This search goes through 13 crystals that contain germanium looking for a Debye temperature of 602 K within 20 K. The Debye temperature of each candidate comes from a separate SevenNet-l3i5 calculation in SevenNet 0.13.0. Earlier calculations give the mean nearest-neighbour distance of all candidates, collected in the following table.

```
candidate,structure,mean nearest-neighbour distance (Å)
Si2GeSnO8,Pm,1.8500
Si3GeC2,Imm2,2.0178
Ni6Ir2Si7Ge,Pm,2.3310
ZrGeO4,P-42_1m,1.9588
Ir8Si7Ge,R3,2.5048
CdGe2Te3,P-3m1,3.0140
Zr3Hf3AlGe,R-3,2.7775
Al2Ni9Ge,P4/mmm,2.5134
Hf2GeN4,P2_1/m,1.9592
Ga2Ge2O7,C2/c,1.7762
Ni3RuSi3Ge,Pm,2.3409
TiSi2GeN4O2,P1,1.7109
MgGeN2,R-3m,2.1049
```

Among crystals that contain germanium, a larger mean nearest-neighbour distance has mostly gone with a lower Debye temperature in earlier results, and the search uses this to choose candidates. To begin, we calculate Zr3Hf3AlGe and obtain 247 K. Too low, so we pick a candidate with a smaller mean nearest-neighbour distance. Si3GeC2 has 2.0178 Å and gives 611 K. This is the crystal we were looking for, and the search ends here.